Which biaxial strain in the (0001) plane gives VMnCS (P3m1) the maximum atomic spin moment we want?

At which biaxial strain in the (0001) plane does the maximum atomic spin moment of VMnCS (P3m1) reach 2.095 μB, within 0.010 μB? I answer this with PBEsol calculations in VASP. You can choose among -1.2, 0, +1.2 and +2.4 %, since these are the settings at which runs can be done.

At -1.2 %, the first result is 1.990 μB. Too low on the first run, at a setting that cannot be pushed further: so the remaining candidates all lie on one side. The next run uses 0 % and gives 2.090 μB. That is within the tolerance, which ends the search.